A prescribed lattice parameter a for SiGe3 (Cm) and the share of Si replaced by Sn required to reach it

It is asked at which share of Si replaced by Sn the lattice parameter a of SiGe3 (Cm) reaches 15.4882 Å, within 0.0400 Å. The question is answered by calculations with r2SCAN in VASP 6.6.1. The settings open to calculation are restricted to 0, 33.3, 66.7 and 100 %.

The starting point is 33.3 %, for which 14.9763 Å is found. This falls short of the target, but one run alone does not reveal how the value responds to the setting. A second run at 0 % gives 14.7263 Å.

The change was in the wrong sense, and the setting is therefore moved to the other side, to 100 %, where 15.4987 Å is obtained. This is within the tolerance, and the search ends.